# Finding the biaxial strain in the (001) plane that gives IrRu (P4/mmm) a target volume per atom

The question is at which biaxial strain in the (001) plane the volume per atom of IrRu (P4/mmm) reaches 14.59 Å³, within 0.02 Å³. I answered it with MACE-MPA-0 calculations in MACE 0.3.16. For this I'm restricted to runs at 0, +0.75, +1.5 and +2.25 %.

First I tried 0 %. That gives 14.20 Å³. At this point the value is too low. Since stretching a crystal usually gives it more volume, I moved to +1.5 %, which gave 14.46 Å³.

A straight line through the last two runs reaches the target at about +2.25 %. The nearest setting I can use is +2.25 %, which gives 14.58 Å³. That is within the tolerance, so I stopped there.